## Finding the strain along [001] under uniaxial stress at which Al4As3PO16 (I-4) reaches a given band gap

Exercise: at which strain along [001] under uniaxial stress does the band gap of Al4As3PO16 (I-4) reach 6.276 eV, within 0.005 eV? We answer this with HSE06@PBE calculations in GPAW. Structural relaxation was carried out separately, with PBE, prior to these calculations. Consider only -3, -1.5, 0, +1.5 and +3 %, since runs at any other setting are not possible here.

At 0 %, the calculation yields 6.307 eV.

This is too high. One run does not show which direction lowers the value, so a second run is made at +3 %. It gives 6.243 eV.

From the last two runs, a linear estimate gives +1.5 %. The run at the nearest setting, +1.5 %, yields 6.278 eV.

Since this agrees with the target 6.276 eV within the tolerance, the search stops here.